The Fermi velocity of HfTaC2 (R-3m) should come to 7.445 ×10⁵ m/s (tolerance 0.004 ×10⁵ m/s). The biaxial strain in the (10-10) plane is varied, and each setting is calculated with PBEsol in VASP. Runs can be done only at -3, -2, -1 and 0 %.

The first setting tried is 0 %, which gives 7.416 ×10⁵ m/s.

First run used the outermost setting, and the value was too low. That leaves settings on one side only. Next: −2 %, which gives 7.473 ×10⁵ m/s.

Drawing a straight line through the two latest results points to roughly −1.0 %. At −1 %, the nearest setting, the value is 7.445 ×10⁵ m/s.

Close enough to 7.445 ×10⁵ m/s. Stopped after three runs.